### Determination of the biaxial strain in the (110) plane that sets the volume per atom of TaMoN (P4/nmm)

To find the biaxial strain in the (110) plane giving TaMoN (P4/nmm) a volume per atom of 11.95 Å³ (tolerance 0.02 Å³), a series of MACE-MPA-0 calculations was run in MACE. Calculations are available only at the following settings: -2.25, -1.5, -0.75 and 0 %.

Run 1 at -0.75 % gives 12.14 Å³. So far the value is too high. It is known that stretching a crystal usually gives it more volume. The next setting is therefore -1.5 %, which gives 12.04 Å³. A straight line through the last two points meets the target at about -2.17 %, so the next run is at -2.25 %, the nearest available setting. It gives 11.94 Å³. This meets the target of 11.95 Å³ within the tolerance, and the search stops here.